### Finding a wanted band gap among crystals of space group P2_1

Among 11 crystals of space group P2_1, you look for a band gap of 3.136 eV, with a tolerance of 0.100 eV. The calculations run one by one in VASP with r2SCAN. A separate PBEsol relaxation fixed the crystal structures before this step. The table gives the mean atomic mass, already known, for every candidate.

| candidate | mean atomic mass (u) |
|---|---|
| Pt2TeSeS2 | 110.14 |
| PdIrGe2 | 110.97 |
| NiMoSi2 | 52.70 |
| AlInBN3 | 32.44 |
| CoRuSi2 | 54.04 |
| CaLiSiHO4 | 17.51 |
| CrFeSiGe | 52.14 |
| ScNbO4 | 33.64 |
| NbAlO4 | 30.65 |
| NiRuSi2 | 53.98 |
| YAlInN3 | 45.45 |

For crystals of space group P2_1, previous calculations show that mean atomic mass and band gap mostly move in opposite directions. A higher mean atomic mass thus points to a smaller band gap, and we choose accordingly.

The first candidate is CoRuSi2, and its band gap comes out as 0.000 eV. Too low, so you choose CaLiSiHO4, whose mean atomic mass is lower at 17.51 u. The calculation gives 5.626 eV. Joining the last two results by a straight line, you expect the target at a mean atomic mass of about 33.68 u. You pick ScNbO4, at 33.64 u, and get 3.126 eV. The value is close enough to 3.136 eV, so this crystal is the answer.